Screening films that contain sulfur by electron affinity

Which of 12 films that contain sulfur has an electron affinity of 4.431 eV, within 0.080 eV? The electron affinity is calculated for one candidate at a time with PBE in GPAW 26.7.0. Before choosing, we collect what is already known. Earlier calculations provide the band gap for each candidate:

| candidate | crystal structure | film | band gap (eV) |
|---|---|---|---|
| Li4SeS(11-20) | R-3m | 6.2 Å | 3.0 |
| Sc2CS(11-20) | P3m1 | 5.7 Å | 1.0 |
| ZnHgTeS(11-20) | R3m | 8.6 Å | 1.1 |
| AlInS3(10-10) | R-3 | 3.7 Å | 1.9 |
| SnS2(110) | Fd-3m | 10.5 Å | 0.8 |
| Zn3SO2(100) | Imm2 | 5.2 Å | 1.9 |
| Cd2TeS(110) | – | 9 Å, S at the surface | 0.9 |
| MgS(001) | rock salt | 12.9 Å | 2.7 |
| CdHgS2(11-20) | P3m1 | 8.4 Å | 1.4 |
| NaBiS2(11-20) | R-3m | 6.1 Å | 0.5 |
| NaLiAl2S4(11-20) | P3m1 | 9.6 Å | 2.3 |
| BeS(110) | zinc blende | 10.3 Å | 2.9 |

Earlier results for films that contain sulfur show that those with a larger band gap mostly have a smaller electron affinity. This rule guides the choice of the next candidate.

Candidate 1 is BeS(110), with a calculated electron affinity of 3.571 eV.

The result is below the target. The next choice is a crystal with a smaller band gap: AlInS3(10-10), at 1.9 eV. It gives 4.435 eV.

The result lies within the tolerance around the target, which makes this crystal the answer to the search.